Task: find the strain along [100] under uniaxial stress at which GaAlAs2 (Cm) has a uniaxial stress of -1.89 GPa (tolerance 0.20 GPa). Calculations are run with PBEsol in VASP 6.6.1. Runs are possible only at the following settings: -1.5, -0.75, +0.75 and +1.5 %.

The search begins at +1.5 %, which gives 1.86 GPa. Because more stretching needs more tensile stress, and the value obtained so far is too high, the search was moved to -0.75 %. This run gave -0.94 GPa.

The linear estimate is about -1.51 %. Nearest setting: -1.5 %. Result: -1.89 GPa. At -1.5 %, -1.89 GPa lies within the tolerance. The search ends after three runs.